The question for this entry: at which strain along [0001] under uniaxial stress does the density of HfSiC2 (P3m1) reach 7.445 g/cm³, within 0.005 g/cm³? We answer it with AM05 calculations in VASP 6.6.1. Calculations can be done at -2, -1, 0, +1 and +2 %, and at no other setting.

We start at 0 % and get 7.407 g/cm³. The value so far is too low. Since stretching a crystal usually lowers its density, the next setting to try is −2 %, which gives 7.454 g/cm³.

With the target bracketed by the runs at −2 % and 0 %, −1 % is the natural next choice. It gives 7.431 g/cm³. The search ends without a match. The target of 7.445 g/cm³ lies between the results for −2 % and −1 %, which are neighbouring settings, but neither result is within the tolerance. The closer one is −2 %, with 7.454 g/cm³. A straight line between the two results reaches the target at about −1.6 %.